The task is to find, among 13 crystals that contain tellurium, a crystal whose Debye temperature is 238 K within 20 K. Each candidate is calculated in turn with SevenNet-0, using SevenNet 0.13.0.

The following table gives the known mean atomic mass for every candidate.

```
candidate,structure,mean atomic mass (u)
ScGeSbTe4,Cmme,107.1
In2PTe,R-3m,97.1
Sn4Pb2Te3Se3,P2/m,125.7
Mg2TeS,P3m1,52.1
K2TiTeO6,Amm2,35.0
Be7HgTe8,Pm,80.3
Te2SO9,Cmmm,35.9
DyScTe2,R-3m,115.7
ZnCd6Hg3Te8Se2,C2,126.0
Sn4Te2SeS,C2/m,105.1
Zr6TiTe2,P-62m,94.5
CuSbTe2,P-4m2,110.1
GaAuTeSe,R3m,118.3
```

For crystals that contain tellurium, earlier results link mean atomic mass and Debye temperature: where the mean atomic mass is higher, the Debye temperature is mostly lower. This trend guides the choice.

1. Starting with Te2SO9, the Debye temperature comes out as 646 K.
2. This is too high, so the next candidate has a higher mean atomic mass: CuSbTe2, at 110.1 u. It gives 90 K.
3. The linear estimate from the last two results places the target near a mean atomic mass of 90.3 u. The closest candidate left is Zr6TiTe2 (94.5 u), which yields 229 K.

Its value matches the target of 238 K within the tolerance, so this is the crystal we were looking for.